# On the choice of share of Mg replaced by Cd that gives MgZnO2 (P3m1) a desired density

The question here is at which share of Mg replaced by Cd the density of MgZnO2 (P3m1) reaches 4.2 g/cm³, within 0.1 g/cm³, and calculations with PBEsol in VASP are used to answer it. It should be kept in mind that the available settings are restricted to 0, 33.3, 66.7 and 100 %, and no calculation can be performed between or beyond them.

The first run, at 100 %, gives 6.2 g/cm³.

The search began at an end of the available settings, where the result proved too high. With every remaining option on the opposite side, the natural next step was 66.7 %, and it produced 5.7 g/cm³.

This is closer, though not yet close enough, so we continue in the same direction to 33.3 %, where the result is 5.0 g/cm³.

Since the last step moved towards the target without reaching it, the setting is carried on to 0 %, which yields 4.3 g/cm³.

That is close enough to 4.2 g/cm³, so no further run is needed.

A complete record of the runs, listed in the order of their execution, is given in the table below.

```
share replaced (%)  density (g/cm³)
100                             6.2
66.7                            5.7
33.3                            5.0
0                               4.3
```